# Dependence of the density of Ga2PN (P3m1) on the biaxial strain in the (0001) plane

The question here is which biaxial strain in the (0001) plane gives Ga2PN (P3m1) a density of 5.208 g/cm³, within 0.010 g/cm³. It is answered by a series of PET-OMAD-S calculations in UPET. Calculations are available only at the settings -3.6, -2.4, -1.2 and 0 %.

The search begins at 0 %, where the result is 4.942 g/cm³.
The value so far is too low. Since stretching a crystal usually lowers its density, the next run used -2.4 %, which gave 5.118 g/cm³.
The last two results, joined by a straight line, point to about -3.6 %. Since the nearest available setting is -3.6 %, the next run is made there. It gives 5.212 g/cm³.
This meets the target of 5.208 g/cm³ within the tolerance, and the search concludes after three runs.